## Selection of a crystal from crystals of the WC type by its minimum optical phonon frequency

For 14 crystals of the WC type, the aim is to find one with a minimum optical phonon frequency of 130 cm⁻¹ (tolerance 20 cm⁻¹). The minimum optical phonon frequency was obtained one candidate at a time, using PBEsol in the unnamed plane-wave code.

The following table lists the previously calculated mean nearest-neighbour distance of each candidate.

| candidate | mean nearest-neighbour distance (Å) |
|---|---|
| AgPt | 2.7664 |
| PtTe | 2.8041 |
| NbN | 2.2161 |
| NbP | 2.5240 |
| MgRu | 2.7300 |
| WC | 2.1906 |
| CuAg | 2.6892 |
| TaC | 2.2559 |
| CuPt | 2.6426 |
| CoPt | 2.6124 |
| MoP | 2.4380 |
| CdPd | 2.7868 |
| AuPt | 2.7833 |
| InPd | 2.7574 |

The choice was guided by a trend seen in earlier results for crystals of the WC type: a larger mean nearest-neighbour distance mostly comes with a lower minimum optical phonon frequency.

A first calculation for WC yields 591 cm⁻¹. To bring the result down, MgRu was tried, having a larger mean nearest-neighbour distance of 2.7300 Å. It gives 157 cm⁻¹. Taking the last two results as a straight line, the target corresponds to a mean nearest-neighbour distance of roughly 2.7636 Å. AgPt (2.7664 Å) is the nearest remaining candidate, and 64 cm⁻¹ is obtained for it. To bring the result up, InPd was tried, having a smaller mean nearest-neighbour distance of 2.7574 Å. It gives 120 cm⁻¹. This crystal is thus the one that was sought, found after four runs.